Picking a crystal by its bulk modulus from crystals of space group R3m

Among 11 crystals of space group R3m, we want one whose bulk modulus comes to 51.7 GPa, within 1.0 GPa. The calculations use PBEsol+D3 in SIESTA 5.4.2, one candidate at a time.

Before we start, it helps to look at the mean nearest-neighbour distance of each candidate. These values come from earlier calculations:

\begin{tabular}{lr}
\hline
candidate & mean nearest-neighbour distance (Å) \\
\hline
MgCdSe2 & 2.58 \\
CdZnS2 & 2.36 \\
MgCdTe2 & 2.78 \\
InBiTeSe2 & 2.85 \\
MgGaInO4 & 1.99 \\
ZnCd3SeS3 & 2.39 \\
AlTlAsP & 2.44 \\
Ga2TeSe & 2.50 \\
MgCdS2 & 2.46 \\
ZnCdTe2 & 2.68 \\
ZnCdSe2 & 2.49 \\
\hline
\end{tabular}

We can use a trend seen in earlier results for crystals of space group R3m. Those with a larger mean nearest-neighbour distance mostly have a lower bulk modulus, which tells us where to look.

First we calculate ZnCdSe2 and get a bulk modulus of 63.4 GPa. We are above the target, which points to a larger mean nearest-neighbour distance. The next candidate is MgCdSe2, with a mean nearest-neighbour distance of 2.58 Å, and it gives 53.3 GPa. Since the result is too high, the next candidate should have a larger mean nearest-neighbour distance. We take ZnCdTe2 (2.68 Å) and get 51.9 GPa. That is the crystal we wanted. The search ends here.